The question was at which thickness of a film with (100) faces the electron affinity of SrBrF (P4/nmm) would be 1.318 eV, with a tolerance of 0.030 eV. It was answered by runs with HSE06@PBE in GPAW. The geometries used here came from an earlier relaxation with PBEsol. Calculations could be carried out only at 4.2, 6.3, 8.4 and 10.5 Å.

The first run, at 6.3 Å, gave 1.406 eV.
Because the value was too high and the direction of change was not yet known, 4.2 Å was tried next, with a result of 1.979 eV.
That step had been in the wrong direction, and the search turned to 8.4 Å, where the result was 1.375 eV.
The direction was right but the step too short, and a run further on, at 10.5 Å, followed, giving 1.310 eV.
This met the tolerance, and the search stopped after four runs.